## Matching a chosen effective hole mass within crystals of four elements

Which of these 11 crystals of four elements comes to an effective hole mass of 1.62 mₑ within 0.05 mₑ? Candidates are taken one at a time, with optB88-vdW calculations in SIESTA.

Values of band gap already calculated for the candidates:

<table>
<tr><th>candidate</th><th>band gap (eV)</th></tr>
<tr><td>AlGaInP3 (P3m1)</td><td>0.8</td></tr>
<tr><td>LuAlGa2S6 (R3)</td><td>1.0</td></tr>
<tr><td>Mg2SiGeN4 (Pc)</td><td>3.2</td></tr>
<tr><td>Al2GaInP4 (Pm)</td><td>1.5</td></tr>
<tr><td>MgZn2Se2S (I-4m2)</td><td>2.0</td></tr>
<tr><td>ZrTiSe3S3 (Pm)</td><td>0.4</td></tr>
<tr><td>NaMn2InSe4 (I-42m)</td><td>1.4</td></tr>
<tr><td>ScTi2AgO6 (I-42m)</td><td>1.5</td></tr>
<tr><td>Rb2Pt3Se2S2 (Fmm2)</td><td>1.0</td></tr>
<tr><td>Ga2In2Se3S (P3m1)</td><td>0.3</td></tr>
<tr><td>Ba2SiGeN4 (I-4)</td><td>2.4</td></tr>
</table>

As a guide: in earlier results for crystals of four elements, a larger band gap usually came with a larger effective hole mass.

Starting with Al2GaInP4: 0.35 mₑ. That is too low, so a crystal with a larger band gap is next: Mg2SiGeN4, whose band gap is 3.2 eV. It gives 1.60 mₑ. That matches the target of 1.62 mₑ. Search closed after two runs.